There are 11 crystals of space group P2/m to choose from. We want one with a minimum direct gap of 1.00 eV, give or take 0.20 eV. Each candidate is calculated in turn with r2SCAN in GPAW. The crystal structures were relaxed beforehand with a different method, PBE+D3(BJ).

We already know the mean atomic mass of all candidates. Here it is.

```
candidate,mean atomic mass (u)
HfTiS4,59.1
PtSnS4,73.7
ZrHf3S8,73.6
CaZnCl4,41.2
ZnCdCl4,53.3
GaCuBr4,75.5
W2Se3S,106.1
Hf3TiS8,70.0
TiPtSe2S2,77.5
ZrHfS4,66.3
MgZnCl4,38.6
```

Earlier results for crystals of space group P2/m show a pattern. Those with a higher mean atomic mass mostly have a smaller minimum direct gap. This guides the choice of the next candidate.

The search begins with Hf3TiS8. The calculation gives 0.58 eV. To bring the value up, we need a lower mean atomic mass. ZrHfS4 has 66.3 u and gives 1.20 eV. This is the crystal the search was looking for.